At which pressure does the mean nearest-neighbour distance of ZnGeN2 (R3m) reach 1.8614 Å, within 0.0010 Å? Calculations with PBEsol in VASP 6.6.1 can answer this. Runs were possible at a fixed set of settings only. These were 0, 2.5, 5, 7.5 and 10 GPa.

A first calculation at 10 GPa gives 1.8460 Å. It is known that pressure usually brings the atoms closer together. With the value too low, the search turns to 7.5 GPa. The result there is 1.8521 Å. This is closer, but not there yet. We push on to 2.5 GPa and get 1.8653 Å. A straight line through the last two runs hits the target at about 4.0 GPa. The nearest available setting is 5 GPa. It gives 1.8585 Å. Between 2.5 GPa and 5 GPa there are no other settings to try. Their results fall on either side of 1.8614 Å, but neither is close enough. The nearer one is 5 GPa, which gives 1.8585 Å. A straight line between the two results crosses the target at about 3.9 GPa.